## Which of the crystals of space group P-3m1 has the shear modulus we need

The question for this entry: which of 10 crystals of space group P-3m1 has a shear modulus of 39.63 GPa, within 5.00 GPa? We calculate the shear modulus with PBEsol in the unnamed code, one candidate at a time. For each candidate, the volume per atom is known from earlier calculations and is given in the following table.

| candidate | volume per atom (Å³) |
|---|---|
| PdRu | 14.0 |
| Sc2ZrN3 | 11.3 |
| IrRu | 13.7 |
| Sc2HfN3 | 11.2 |
| Ti3Cu2Mo | 14.4 |
| Ti3MoGe2 | 15.0 |
| Ti3CN2 | 9.5 |
| Zr3CN2 | 12.1 |
| Ti3MoSi2 | 14.5 |
| Ti3Al2Mo | 15.6 |

For crystals of space group P-3m1, earlier results show a shear modulus that is mostly lower where the volume per atom is larger. We let this guide which candidate to try.

1. Our first calculation is for Ti3CN2: 206.22 GPa.
2. Too high. The next candidate is Ti3MoSi2, with a larger volume per atom of 14.5 Å³, and it gives 53.13 GPa.
3. A straight line through the last two results puts the target at a volume per atom of about 14.9 Å³. Of the candidates left, Ti3MoGe2 comes nearest (15.0 Å³), and it gives 44.10 GPa.

That is within the tolerance, so this is the crystal we were looking for.